The question is simple to state: what biaxial strain in its plane gives Sb2Te2Se (single layer) a band gap of 0.59 eV, to within 0.01 eV? Calculations with PBEsol in GPAW 26.7.0 provide the answer. For this question, I am limited to -0.5, 0, +0.5 and +1 %.

I begin at +1 %, which gives 0.51 eV. At the extreme setting I started from, the result was too low. With just one direction left open, 0 % is next, and it gives 0.59 eV. The result is close enough to the target, so I end the search after two runs.